The task: find the pressure at which TiRuBi2O6 (C2/m) has a mean nearest-neighbour distance of 2.0193 Å, within 0.0010 Å. We calculate with PBEsol in VASP. We treat the settings as a discrete list: 0, 4, 8, 12 and 16 GPa. A run at any value outside this list is not possible.

A first calculation at 0 GPa gives 2.0364 Å.

So far the result is too high. We know that pressure usually brings the atoms closer together. This points us to 4 GPa, and the run there gives 2.0293 Å.

We fit a straight line to the last two runs and read off about 9.6 GPa. The run at 8 GPa, nearest to that, gives 2.0229 Å.

A straight line through the last two runs reaches the target at about 10.2 GPa. The nearest available setting is 12 GPa, which gives 2.0168 Å.

We find no setting within the tolerance. The results for 8 GPa and 12 GPa enclose the target, 2.0193 Å, and 12 GPa lies closest at 2.0168 Å. Drawing a straight line between the two, we estimate the target at about 10.4 GPa.